Among 12 crystals of three elements, we look for one with a transverse speed of sound of 2.8 km/s, to within 0.1 km/s. Candidates are calculated one after another with PET-OMat-S in UPET. From earlier calculations, the volume per atom of every candidate is known. The values are:

```
candidate  structure  volume per atom (Å³)
YIrC2           Amm2                 13.61
Hg5Se3S2       I-4m2                 29.26
HfCo3C         Pm-3m                 11.23
SrGaSi          Pmma                 24.12
TiAl2Ru3       P-3m1                 13.94
Sc5AlN6         P31m                 13.06
Al9Ni2Pt      P4/mmm                 14.35
AlInP2           R3m                 23.50
InCo3O6           R3                  9.69
Ga2Cu3Ag        P3m1                 14.49
CuIrMo2         Pmm2                 14.45
ScCuSe2        I-42d                 24.65
```

In earlier results for crystals of three elements, the volume per atom and the transverse speed of sound mostly move in opposite directions: a larger volume per atom, a lower transverse speed of sound. This trend guides the search among the candidates.

First candidate: Sc5AlN6, with 4.5 km/s. To lower the result, ScCuSe2 is taken next, with a larger volume per atom of 24.65 Å³. It gives 1.5 km/s. Too low. Next is a crystal with a smaller volume per atom, namely Ga2Cu3Ag (14.49 Å³), which gives 1.6 km/s. To raise the result, YIrC2 is taken next, with a smaller volume per atom of 13.61 Å³. It gives 2.8 km/s. The tolerance is met, and the search ends with this crystal.